## Search over share of Ti replaced by Zr for a given lattice parameter a of TiN (rock salt)

The question addressed here is at which share of Ti replaced by Zr the lattice parameter a of TiN (rock salt) comes to 4.3566 Å, allowing a deviation of 0.0200 Å. Calculations with PBE, run in GPAW 26.7.0, are used to answer it. Calculations in this data set can be run only at 0, 25, 50, 75 and 100 %, and no intermediate settings are available.

The first run, at 75 %, gives 4.5197 Å.
This is too high, and a single run does not show which way to move, so a second run is made at 100 %, which gives 4.5849 Å.
That step moved away from the target. The search therefore turns to the other side, and the run at 25 % yields 4.3560 Å.
That result lies close enough to the target of 4.3566 Å, and no further runs were needed.
The interpolated setting for exactly 4.3566 Å lies at about 25.2 %.

The runs described above are summarised in the table that follows, listed in the order in which they were run.

| share replaced (%) | a (Å) |
|---|---|
| 75 | 4.5197 |
| 100 | 4.5849 |
| 25 | 4.3560 |